### The formation energy of crystals of space group C2 and the selection of a candidate

Which of 12 crystals of space group C2 has a formation energy of -0.79 eV/atom, within 0.08 eV/atom, is settled here by calculating the candidates one after another with PBE in GPAW 26.7.0. Each candidate's mean atomic mass is known in advance, as the following table shows.

```
candidate     mean atomic mass (u)
Zn2Ge2As3P                    66.5
Al3GaBi2Sb2                  101.5
Si2GeSnO8                     31.3
Ta3Nb3C4N2                    74.8
Ti3Al4W9                     119.1
Al3As2PO12                    25.2
Mg2Ge2AsP3                    45.2
Zr2Hf2TiWN6                   71.3
Al2In6Sb5As3                  98.5
HfCdSi2O7                     41.7
Nb4As3P                       78.4
Nb8AsP7                       64.7
```

For crystals of space group C2, earlier results indicate that a higher mean atomic mass usually comes with a higher formation energy. The search uses this as a guide.

1. With Ti3Al4W9 as the first candidate, the result is -0.12 eV/atom.
2. Next comes Al2In6Sb5As3, chosen for its lower mean atomic mass of 98.5 u because the last result was too high, and it yields -0.19 eV/atom.
3. Too high a result points to a lower mean atomic mass, and Nb4As3P, at 78.4 u, is calculated next, yielding -0.77 eV/atom.

With this result inside the tolerance, the search among crystals ends after three runs.